This section describes a search: at which biaxial strain in the (100) plane does the density of TiTaSi4 (P2/c) come to 6.80 g/cm³, within 0.02 g/cm³? The calculations were done with PBEsol, using the unnamed plane-wave code. Only the settings -1.5, -0.75, 0, +0.75 and +1.5 % can be computed, and the search is restricted to these values.

The search begins at 0 %, with a result of 6.72 g/cm³. The result so far is too low, and stretching a crystal usually lowers its density. On that basis the search continues with -0.75 %, which returns 6.80 g/cm³. Since this is within the tolerance, we stop here.